This search aimed to find the biaxial strain in the (0001) plane that brings the in-plane stress of SiGe5Sn3C9 (P31m) to -9.2 GPa, within 0.8 GPa. All runs used PBEsol in VASP 6.6.1. Runs were only possible at -2, -1, +1 and +2 %.

We started at +2 %, which gave 7.4 GPa. Because more stretching needs more tensile stress and the last result was too high, the next setting followed directly: -1 %. Its run gave -4.3 GPa. A straight line through the last two runs reached the target at about -2.3 %. The nearest available setting was -2 %, which gave -9.0 GPa. This was close enough to -9.2 GPa, which ended the search after three runs.

The following table lists the runs in the order in which they were done.

```
strain (%)  in-plane stress (GPa)
2                             7.4
-1                           -4.3
-2                           -9.0
```